Screening crystals of space group R-3m for a specified maximum zone-centre phonon frequency without LO shift

Candidates: 12 crystals of space group R-3m. Target: a maximum zone-centre phonon frequency without LO shift of 87.83 cm⁻¹, within 20.00 cm⁻¹. Method MACE-MPA-0, code MACE, one candidate per run. From earlier calculations, the volume per atom values are as follows.

| candidate | volume per atom (Å³) |
|---|---|
| LaMgPO | 19.60 |
| ScSiO | 14.86 |
| TiRuBi2O6 | 13.14 |
| K2LiLuCl6 | 27.84 |
| Mo3Sb2 | 19.21 |
| SnPb | 29.85 |
| Mg2Mn3AlSe8 | 23.07 |
| Au | 18.09 |
| Cd4SnS5 | 21.63 |
| Al6As2C3 | 15.01 |
| Y3GaN4 | 13.46 |
| EuZnTe2 | 29.80 |

Among crystals of space group R-3m, a larger volume per atom mostly goes with a lower maximum zone-centre phonon frequency without LO shift, according to earlier results. The search uses this.

The search starts with K2LiLuCl6, which gives 343.39 cm⁻¹. Too high. The next choice is SnPb, whose volume per atom is larger at 29.85 Å³. It yields 77.28 cm⁻¹. With 77.28 cm⁻¹, SnPb meets the target after two runs.